This workflow looks for the biaxial strain in the (001) plane that brings the minimum direct gap of Pb4Te2SeS (Pmm2) to 0.315 eV, with a tolerance of 0.005 eV. The calculations use PBEsol in PySCF. Before these calculations, the structures had been relaxed with a different method, PBE. Only the settings -0.8, 0, +0.8 and +1.6 % can be computed.

The starting point is 0 %, and the result there is 0.261 eV.

The value is too low. Since one run alone does not tell which direction raises it, a second run follows at +1.6 %, giving 0.312 eV. This value matches 0.315 eV within the tolerance, which ends the search.